Using PBE in VASP, we search for the biaxial strain in the (001) plane that gives FePdB2 (Amm2) a Fermi velocity of 3.740 ×10⁵ m/s, within 0.010 ×10⁵ m/s. Only the settings -1.2, 0, +1.2 and +2.4 % were available for the calculations.

The search begins at +1.2 %, with a result of 3.546 ×10⁵ m/s.

That is too low, and one run does not tell us which way to go, so a second run follows at -1.2 %. It gives 3.747 ×10⁵ m/s. With this result inside the tolerance, we can stop the search.